This search looks for the pressure at which the mean nearest-neighbour distance of Cu (fcc) equals 2.5024 Å, to within 0.0040 Å. All runs are done with r2SCAN in the unnamed code. The available settings are 0, 4, 8, 12 and 16 GPa, and no others can be run.

At 0 GPa, the first value is 2.5284 Å.
So far the result is too high. It is known that pressure usually brings the atoms closer together. This points to 4 GPa as the next setting, which gives 2.5088 Å.
The last step went the right way but not far enough. The next run, further on at 12 GPa, gives 2.4756 Å.
The target is enclosed by the runs at 4 GPa and 12 GPa. The next run, at 8 GPa, lies between them and gives 2.4913 Å.
The search ends without a match. Between 4 GPa and 8 GPa, two adjacent settings, the result passes 2.5024 Å, yet neither lands within the tolerance. 4 GPa comes closest, giving 2.5088 Å. Interpolating linearly between them gives a setting of about 5.5 GPa.